Among crystals of space group Cmmm, one crystal with the wanted density of states near the Fermi level

Among 10 crystals of space group Cmmm, the search is for a crystal with a density of states near the Fermi level of 0.15 states/eV per atom, allowing 0.02 states/eV per atom. Each candidate's density of states near the Fermi level is computed in turn with PBE in CP2K. Each candidate's mean atomic mass is known from the outset and appears in the table below.

| candidate | mean atomic mass (u) |
|---|---|
| Al4CuIr | 60.62 |
| HfTiCo4Ge4 | 75.26 |
| TiW5 | 161.18 |
| Zr2ZnInNi | 84.27 |
| Ta2S5 | 74.60 |
| HfSi | 103.29 |
| ReW | 185.03 |
| WSiO4 | 45.99 |
| NbCrO4 | 34.82 |
| GeSnTe4 | 116.96 |

Previous results for crystals of space group Cmmm reveal that the mean atomic mass and the density of states near the Fermi level tend to rise together, those with a higher mean atomic mass mostly having a higher density of states near the Fermi level. This helps to narrow the search.

The first candidate is Zr2ZnInNi, whose density of states near the Fermi level comes out as 0.59 states/eV per atom.

The last result lies above the target, which points to a crystal with a lower mean atomic mass. WSiO4, at 45.99 u, produces 0.25 states/eV per atom.

Too high, then. Moving to a lower mean atomic mass leads to NbCrO4 (34.82 u), for which the calculation returns 0.15 states/eV per atom.

With this value close to 0.15 states/eV per atom, the search has found its crystal after three runs.